The task is to bring the minimum direct gap of SiGeN2O (Cm) to 3.450 eV, within 0.020 eV, by changing the biaxial strain in the (001) plane. Each run is a PBEsol calculation in VASP. We can only run the calculation at -1, 0, +1 and +2 %. No other settings are available.

The first setting is 0 %. It gives 3.553 eV. Too high. With only one point, the direction is unclear. A run at +1 % gives 3.437 eV.

The value matches 3.450 eV within the tolerance, and no further run is needed. By interpolation, the setting for exactly 3.450 eV is about +0.89 %.